# Finding a crystal with a given formation energy among crystals of three elements

Among 12 crystals of three elements, we look for one whose formation energy equals −1.96 eV/atom to within 0.10 eV/atom. The formation energy is calculated with PBEsol in VASP 6.6.1, one candidate after another.

We already know the mean atomic mass of all the candidates, and it is given in the following table.

```
candidate	mean atomic mass (u)
Cs2RbCl3 (P-3m1)	76.27
LaYGe4 (P6/mmm)	86.39
TiCr3O6 (R3)	29.98
ZrTa5Au2 (P-4m2)	173.74
AlGa2N3 (P6_3mc)	34.74
TiCrO3 (R3c)	29.57
ZrSiO4 (Pmmm)	30.55
YScIr4 (F-43m)	150.46
Al2Ge2O7 (C2/c)	28.29
TiMoN (P2_1/c)	52.61
ZnAg2Sn (Heusler)	99.96
CaVO3 (Cmcm)	27.80
```

Our choice is guided by earlier results for crystals of three elements, in which a higher mean atomic mass mostly went along with a higher formation energy. The search opens with ZrSiO4, whose calculated formation energy is −2.85 eV/atom. As the last result is too low, we pick Cs2RbCl3, whose mean atomic mass of 76.27 u is higher, and find −1.97 eV/atom. The result lies close enough to the target of −1.96 eV/atom, and this crystal is therefore the one sought.